Finding the strain along [001] under uniaxial stress that gives Sc3HfN4 (Pm-3m) a chosen density

Here the density of Sc3HfN4 (Pm-3m) should come out at 6.483 g/cm³, within 0.009 g/cm³. The unknown is the strain along [001] under uniaxial stress. We search for it with RPBE runs in VASP 6.6.1. The available settings are -1.5, 0, +1.5 and +3 %. No others can be run.

The first run is at 0 %. It gives 6.537 g/cm³.

So far the value is too high. Since stretching a crystal usually lowers its density, the search moves to +1.5 %. The result is 6.480 g/cm³. This is within the tolerance, so the search ends.